I wanted to find the pressure at which SrY2TiO6 (R32) has a volume per atom of 14.43 Å³ (tolerance 0.06 Å³), so I ran Quantum ESPRESSO 7.5 with PBEsol at several settings. Of all the settings, only 0, 2, 4 and 8 GPa are open to me for runs.

I started at 2 GPa and got 14.25 Å³.

The last result was too low, and since pressure lowers the volume per atom, 0 GPa was the sensible next setting. That run gave 14.55 Å³. I ended without a setting that works. 0 GPa and 2 GPa are adjacent settings whose results bracket 14.43 Å³, yet both miss the tolerance. 0 GPa comes closest at 14.55 Å³, and interpolating linearly puts the target near 0.8 GPa.